The question here is at which biaxial strain in the (010) plane the mean nearest-neighbour distance of TaNbAl6 (Cmmm) reaches 2.643 Å, within 0.003 Å. Calculations with MACE-MPA-0 in MACE are used to answer it. Within this work, runs are possible at -2.25, -1.5, -0.75 and 0 % and at no other settings.

At 0 %, the first run yields 2.665 Å. It is known that stretching a crystal usually moves its atoms apart. With the present value too high, the next run therefore uses -0.75 %, which yields 2.645 Å. With this value inside the tolerance, the search is complete after two runs.